The question is at which pressure the mean nearest-neighbour distance of AuSbS2 (C2/m) reaches 2.6344 Å, within 0.0004 Å. Calculations with PET-MAD-S 1.6 in UPET answer it. Runs are available only at the following settings: 0, 0.5, 1 and 1.5 GPa.

The first run, at 1.5 GPa, gives 2.6290 Å. The result up to now is too low. The relevant fact is that pressure usually brings the atoms closer together. This points toward 1 GPa. At 1 GPa the value is 2.6316 Å. By a linear estimate, the target lies near 0.46 GPa. The next run uses 0.5 GPa, which is nearest. It gives 2.6343 Å. This is close enough to the target. No further runs are needed.

Every run is listed in the table that follows. The rows keep the order in which the runs were made.

\begin{tabular}{lr}
\hline
pressure (GPa) & mean nearest-neighbour distance (Å) \\
\hline
1.5 & 2.6290 \\
1 & 2.6316 \\
0.5 & 2.6343 \\
\hline
\end{tabular}